We look for a crystal with a bulk modulus of 210.7 GPa within 8.0 GPa among 10 crystals of space group P-62m. Each candidate gets its own PET-OMat-S calculation in UPET. We start from the volume per atom of the candidates, which earlier calculations provide and the following table shows.

```
candidate	volume per atom (Å³)
ScAuP	17.4
Ba2NaLiAs2	29.6
NbWSi	15.7
Ba2NaLiP2	27.6
Ba2NaLiSb2	34.4
Ba2NaLiBi2	36.3
VWSi	14.2
Cs3NbAl2Ge3	35.1
VPtSi	14.5
LiMg10Pb	23.1
```

Earlier results on crystals of space group P-62m guide the search. In that group, crystals whose volume per atom is larger mostly have a lower bulk modulus.

1. We start with LiMg10Pb, which gives 31.6 GPa.
2. The result falls short of the target. Next comes VPtSi, whose volume per atom is smaller at 14.5 Å³, and it yields 175.0 GPa.
3. The value lies below the target, so the next candidate has a smaller volume per atom: VWSi at 14.2 Å³, giving 216.1 GPa.

That matches the target 210.7 GPa within the tolerance, and the search stops at this crystal after three runs.